Finding the share of Li replaced by Na that gives Li2Se (antifluorite) a chosen band gap

The aim is to find the share of Li replaced by Na at which the band gap of Li2Se (antifluorite) reaches 1.995 eV, within 0.040 eV. Calculations with PBE in the unnamed plane-wave code answer this. The calculations are available only at the following settings: 0, 37.5, 50, 87.5 and 100 %.

The initial setting is 37.5 %. It gives 2.659 eV. This value is too high. A single run does not show which way to go, so a second run is made at 87.5 %. It gives 2.108 eV. A linear estimate puts the target at roughly 98 %. The nearest setting, 100 %, gives 2.014 eV. With this result, the target of 1.995 eV is met within the tolerance. The search is complete.